Looking through crystals that contain titanium for the required effective electron mass

My aim is a crystal among 12 crystals that contain titanium with an effective electron mass of 0.49 mₑ, give or take 0.04 mₑ. I run PBE calculations in GPAW 26.7.0 for one candidate after another. I did not relax the structures in this step. They come from an earlier relaxation with PBEsol. Earlier calculations already provide the minimum direct gap of each candidate. I list these values here.

```
candidate   structure  minimum direct gap (eV)
Sr2TiPbO6        P4mm                      1.5
TiZnO3           C2/m                      3.5
Sr2TiPbO6        I4/m                      1.8
BaSrHfTiO6      F-43m                      2.5
SrTi2PbO6       Fm-3m                      2.0
TiGe2SnO6        P4mm                      2.5
TiSiC2          P-4m2                      0.4
Mg2TiGeO6          R3                      3.4
TiO2            Fd-3m                      3.2
TiSiO4         Pmn2_1                      1.7
Ti2SnO6          C222                      3.5
TiCd2SnO6          R3                      2.4
```

For crystals that contain titanium, the effective electron mass is mostly larger where the minimum direct gap is larger, according to earlier results. This guided my choice.

I started with TiSiO4. Its effective electron mass comes out as 1.17 mₑ. Since the result is too high, I moved to TiSiC2, whose minimum direct gap is smaller at 0.4 eV. The result is 0.51 mₑ. This is the crystal I was looking for, so the search ends after two runs.